Matching a target density within crystals that contain mercury

This search covers 12 crystals that contain mercury. The target density is 7.2 g/cm³, within 0.2 g/cm³. Candidates are calculated one after the other with PBE in GPAW 26.7.0. The mean atomic mass is already known for each candidate:

| candidate | mean atomic mass (u) |
|---|---|
| HgS (P3_221) | 116.33 |
| HgPt5P (P4/mmm) | 172.42 |
| TiHgSbN (P3m1) | 96.06 |
| LuHgSn (half-Heusler) | 164.76 |
| CaHgGeSe3 (P-6) | 91.70 |
| Hg2AsCl (R3m) | 127.89 |
| HgPbSe2 (P-4m2) | 141.43 |
| ZnCd2HgSe2S2 (Pm) | 89.11 |
| MgHgTeSe (Pmm2) | 107.87 |
| Cr2HgS4 (spinel) | 61.83 |
| HgGeBiSb (R3m) | 150.99 |
| Ti3Hg (Pm-3n) | 86.05 |

Guide for the search: in earlier results for crystals that contain mercury, the density is mostly higher where the mean atomic mass is higher.

First candidate: LuHgSn. Its density comes out at 9.9 g/cm³. The last result is too high, so the search moves to a lower mean atomic mass. HgPbSe2 (141.43 u) gives 6.6 g/cm³. A linear estimate places the target near a mean atomic mass of 145.67 u. The next candidate is HgGeBiSb (150.99 u), the closest of those remaining, with a result of 7.1 g/cm³. It matches 7.2 g/cm³ within the tolerance. The search ends with this crystal.